At which strain along [11-20] under uniaxial stress does the uniaxial stress of SiGe (R-3m) come to 1.5 GPa, within 0.3 GPa? Calculations with PBE in CP2K are used to answer this. No runs can be made at settings other than -2, -1, +1 and +2 %.

At +2 %, the first calculation gives 2.7 GPa. So far the result is too high. It is known that more stretching needs more tensile stress. This points to -1 % as the next setting, and it gives -1.5 GPa.

A straight line through the last two runs reaches the target at about +1.1 %. The nearest available setting is +1 %, which gives 1.4 GPa. This run is within the tolerance. No further settings are tried.